PET-OMAD-S calculations with UPET locate the biaxial strain in the (001) plane giving Sc2Si2O7 (C2/m) a strain normal to the plane of -2.2 % (tolerance 0.2 %). The accessible settings are restricted to -2, -1, +1 and +2 %.

Starting at -2 % gives 2.1 %. The current value is too high, and a crystal that is stretched in a plane usually gets thinner across it. The search therefore moves to +1 %, with -1.1 %.

The linear estimate is about +2.0 %. Its nearest available setting, +2 %, returns -2.1 %. This satisfies the tolerance, and the search is complete after three runs.